### Search for a specific effective electron mass among crystals that contain zinc

The aim was to find, among 11 crystals that contain zinc, a crystal whose effective electron mass is 0.39 mₑ to within 0.02 mₑ. Each candidate was calculated separately using PBEsol in GPAW 26.7.0.

The band gap of each candidate is known from earlier calculations and is listed below.

```
candidate   structure  band gap (eV)
K4Zn3CdO6          P1           1.15
ZnCd2Br4F2     P4/mmm           1.28
Zn4Te2SeS          C2           0.92
Mg2Zn2OF6        Pmmn           3.69
MgZn5Se3S3         Pm           1.52
CaZnSe2          P3m1           1.27
ZrZnBr6           R-3           1.81
ZnCd2Br4F2       Pmmm           1.62
Hf2ZnHgO6          R3           1.71
K4ZnCd3O6          P1           0.77
Cs4ZnHgCl8         Pm           3.14
```

The choice of the next candidate is guided by earlier results for crystals that contain zinc, in which a larger band gap mostly coincided with a larger effective electron mass.

1. The first candidate is ZnCd2Br4F2 (P4/mmm), with a calculated effective electron mass of 0.26 mₑ.
2. The value is too low. Moving to a larger band gap, the next candidate was Hf2ZnHgO6, with 1.71 eV, and it gave 0.35 mₑ.
3. A linear estimate from the last two results points to a band gap near 1.90 eV. The closest remaining candidate is ZrZnBr6, at 1.81 eV, which gives 0.85 mₑ.

After three runs, the search has not found a suitable crystal. The results and the guiding rule place the wanted band gap between 1.71 eV and 1.81 eV, yet no candidate left to try lies in that interval. The nearest value came from Hf2ZnHgO6, with 0.35 mₑ.